Using r2SCAN in the unnamed plane-wave code, we calculate the change in volume per atom of 11 selenium-doped crystals in sequence until one reaches 4.8 % within 0.2 %. The candidates and their distance to the site's neighbours, as obtained in earlier calculations, are:

```
candidate	crystal structure	defect	mean distance to neighbours (Å)
GaAgO2	Pna2_1	Se-doped, cell of 32 atoms	2.373
NbAu3Te4	P-43m	Se-doped, cell of 32 atoms	2.595
GaInO3	P6_3/mmc	Se-doped, cell of 30 atoms	2.456
InCuO2	R-3m	Se-doped, cell of 28 atoms	2.105
Ga2SbAs	P-4m2	Se-doped, cell of 32 atoms	2.586
AlAgO2	R-3m	Se-doped, cell of 52 atoms	2.348
Bi2TeO2	I4/mmm	Se-doped, cell of 25 atoms	3.712
Ag2GeS3	Cmc2_1	Se-doped, cell of 48 atoms	2.302
Ca2Be4As3P	Cm	Se-doped, cell of 50 atoms	2.429
Ta2F	Fmmm	Se-doped, cell of 36 atoms	2.393
Th2BrN2Cl	P2_1/m	Se-doped, cell of 24 atoms	3.547
```

Prior data on selenium-doped crystals link a larger distance to the site's neighbours with a smaller change in volume per atom in most cases. This relation directs the search. For Se-doped Ga2SbAs, the first candidate, the change in volume per atom comes out as −0.1 %. To raise the result, the search moves to a smaller distance to the site's neighbours with Se-doped InCuO2 (2.105 Å), which gives 4.9 %. With the target of 4.8 % met, this crystal is the one sought, found after two runs.